# Search for a target elastic constant C33 among crystals of three elements

This section searches 12 crystals of three elements for an elastic constant C33 of 109.5 GPa, with a tolerance of 7.0 GPa. The elastic constant C33 of each candidate is computed in turn with VASP at the BEEF-vdW level.

Values of the formation energy from earlier calculations are available for the candidates and are summarised below.

```
candidate	formation energy (eV/atom)
ScAuO2 (R-3m)	-2.28
Y2Sc2O (P4/mmm)	-1.16
HfSiS4 (I4_1/amd)	-1.04
TlAgS2 (I-42d)	-0.17
Sr2SiO4 (I4/mmm)	-2.86
CuInS2 (P-4m2)	-0.54
NaBeBi (P6_3/mmc)	0.05
Sb2SeO2 (I4/mmm)	-0.89
InAgS2 (I-42d)	-0.48
AlGaIr2 (P4/mmm)	-0.66
LiGaS2 (I-42d)	-1.12
ScAuTe2 (R-3m)	-0.72
```

Among crystals of three elements, a higher formation energy has mostly gone together with a lower elastic constant C33 in earlier results, and the choice was made accordingly.

The first calculation is for HfSiS4 and gives 222.5 GPa.

The value exceeds the target. Next is NaBeBi, whose formation energy is higher, at 0.05 eV/atom. The result is 31.9 GPa.

A straight line through the last two results puts the target at a formation energy of about -0.39 eV/atom. Of the candidates left, InAgS2 comes nearest, with -0.48 eV/atom, and it gives 56.9 GPa.

The value is below the target, and Sb2SeO2, with a lower formation energy of -0.89 eV/atom, is tried next. It gives 111.1 GPa.

With this result the search is complete: this crystal is the one required.